Among 8 crystals of space group Pnma, we want the one whose Grüneisen parameter lies within 0.03 of 1.77. We calculate the Grüneisen parameter for one candidate at a time with PET-OMAD-S, using UPET.

The table below lists the bulk modulus of each candidate, taken from earlier calculations.

```
candidate  bulk modulus (GPa)
BaH2                       29
TiPdSi                    166
TaPdSi                    203
Ba2Si                      24
Sr2Si                      29
Ca2Si                      37
MoP                       202
TiPtSi                    187
```

In earlier results for crystals of space group Pnma, candidates with a higher bulk modulus mostly showed a larger Grüneisen parameter. That trend guides the selection here.

We start with Ba2Si. It gives 1.16. To bring the value up toward the target, we try a higher bulk modulus. TiPdSi, at 166 GPa, gives 1.76. That result is within the tolerance, so this crystal is the one sought.